Our target is a volume per atom of 14.591 Å³ for TaV2 (cubic Laves), within 0.006 Å³. We vary the strain along [001] under uniaxial stress and calculate each setting with PBEsol in the unnamed code. The answer has to come from a fixed set of settings, because runs are possible only at -1, 0, +1 and +2 %.

A first calculation at −1 % gives 14.574 Å³.

So far the result is too low. We know that stretching a crystal usually gives it more volume. This points us to 0 %, and the run there gives 14.603 Å³. No available setting meets the tolerance. The target of 14.591 Å³ falls between −1 % and 0 %, of which 0 % comes closer with 14.603 Å³. Interpolating linearly between them, we expect the target at roughly −0.4 %.